Here the target is a change in volume per atom of -1.088 % for TaC (rock salt), within 0.080 %, and the quantity we vary is the pressure. Calculations are done with PBEsol in Quantum ESPRESSO. Keep in mind that calculations are available only at 2, 4, 6 and 8 GPa, so the answer has to be one of these settings.

The calculation at 8 GPa comes out at -2.189 %. A value that is too low at an extreme setting leaves only one direction open. Accordingly, 6 GPa was examined next, and it gave -1.665 %. From the last two runs, a linear estimate gives roughly 3.8 GPa. The closest available choice is 4 GPa, where we find -1.126 %. The target is met within the tolerance, and the search is complete.

The following table gathers every run from the steps above, in the order they were made.

```
pressure (GPa)  change in volume (%)
8                             -2.189
6                             -1.665
4                             -1.126
```